Finding the thickness of a film with (110) faces that gives ZrTiC2 (P4/mmm) a target density of states near the Fermi level

This workflow looks for the thickness of a film with (110) faces that brings the density of states near the Fermi level of ZrTiC2 (P4/mmm) to 0.162 states/eV per atom, with a tolerance of 0.006 states/eV per atom. The calculations use PBE in the unnamed plane-wave code. Runs are available only at the following settings: 6.8, 11.4, 15.9 and 20.5 Å.

The first run, at 20.5 Å, gives 0.142 states/eV per atom.

With the first run at the edge of the available settings already too low, the search can only continue in one direction. It proceeds to 11.4 Å, where the result is 0.210 states/eV per atom.

Since the results at 11.4 Å and 20.5 Å lie on either side of the target, the next run is placed between them, at 15.9 Å. It gives 0.163 states/eV per atom.

The run at 15.9 Å gives 0.163 states/eV per atom, which meets the target of 0.162 states/eV per atom. The search took three runs.